The aim is to set the strain along [0001] under uniaxial stress so that AlN (wurtzite) reaches a mean nearest-neighbour distance of 1.898 Å, to within 0.001 Å. Calculations with PET-OMat-S in UPET are used for this. The available settings are -2, -1, 0, +1 and +2 %. No others can be run.

To begin, we take +2 %. This yields 1.906 Å. The current value is too high. It is known that stretching a crystal usually moves its atoms apart. This points towards +1 %, which gives 1.904 Å. Fit a straight line to the last two points. It meets the target at about -2.0 %. So the next run is at -2 %, the nearest setting, and gives 1.898 Å. The result falls within the tolerance. No further runs are needed.